**Determination of the biaxial strain in the (11-20) plane at which SiO2 (P3_221) attains a specified band gap**

This entry determines, by calculations with PBE+D3(BJ) in CP2K, the biaxial strain in the (11-20) plane that brings the band gap of SiO2 (P3_221) to 5.752 eV within 0.007 eV. The settings open to calculation are restricted to -1.5, -0.75, 0, +0.75 and +1.5 %.

Starting at 0 %, one obtains 5.824 eV.

The result lies above the target. To learn which way to go, a second calculation is made at +1.5 %, giving 5.751 eV.

This falls within the tolerance of the target, so the search ends.